A screen of crystals that contain potassium for a chosen shear modulus

Among 14 crystals that contain potassium, we look for a shear modulus of 40 GPa, allowing a tolerance of 3 GPa. The shear modulus is computed with MACE-MPA-0+D3(BJ) in MACE 0.3.16, one candidate at a time.

Earlier calculations provide the formation energy for every candidate. These values are collected below.

```
candidate,formation energy (eV/atom)
KNa5Sb2O8 (P2),-1.889
KBH8O7 (P-1),-1.432
KLaHfSnO6 (P4mm),-2.970
K2BiSbO4 (C2),-1.680
KHf2BiO6 (Amm2),-2.928
K5NaSb2O8 (P2),-1.804
KNaTa2O6 (R3),-2.816
K8SeO3 (Pm-3m),-1.126
KLaAu4O8 (I-4),-1.133
KBiS2 (R-3m),-0.948
K2PtI2Br2 (Cmmm),-1.256
K2Hg2SbP (P-6m2),-0.272
K2PtI3Br (Amm2),-1.200
K2LaScTe4 (C2/m),-1.356
```

Among crystals that contain potassium, a higher formation energy has mostly gone together with a lower shear modulus in earlier results, and the choice of candidates is guided by this. We start with K2Hg2SbP, which gives 16 GPa. Because this is too low, the search moves to KBiS2, a crystal with a lower formation energy of -0.948 eV/atom. Its result is 24 GPa. This is too low, so a crystal with a lower formation energy comes next: KBH8O7, whose formation energy is -1.432 eV/atom. It gives 6 GPa. The calculation for KBH8O7 does not follow the rule of thumb, since the result moves away from the target. Other factors besides the formation energy matter, so we continue. Since the result is too low, the next candidate should have a lower formation energy. We choose KNaTa2O6, with -2.816 eV/atom, and obtain 40 GPa. This crystal is therefore the one that was sought, and the search ends after four runs.